Goal: find the thickness of a film with (001) faces at which SiO2 (P4_12_12) has a minimum direct gap of 3.469 eV, give or take 0.020 eV. Method: PBE+D3(BJ) in GPAW. Before these calculations, the structures had been relaxed with PBEsol. The runs are limited to the following settings: 5.3, 7, 8.8 and 10.6 Å.

The first calculation, at 8.8 Å, gives 3.733 eV.

That's too high, and one run doesn't show which way to go, so the next is at 5.3 Å. It gives 3.482 eV.

Good enough. The search ends here, after two runs in total.